At which strain along a shortest lattice vector under uniaxial stress does the maximum zone-centre phonon frequency without LO shift of BN (single layer) come to 1332 cm⁻¹, within 5 cm⁻¹? Runs with PBE in Quantum ESPRESSO were made to find out. Runs were possible only at the following settings: -2.4, -1.2, 0, +1.2 and +2.4 %.

The first run, at 0 %, gave 1345 cm⁻¹. The value was too high. With only one run, the direction was unknown, so a second run followed at +1.2 %, giving 1329 cm⁻¹. With this the target was reached within the tolerance. The search took two runs in total. By interpolation, 1332 cm⁻¹ itself corresponded to about +0.97 %.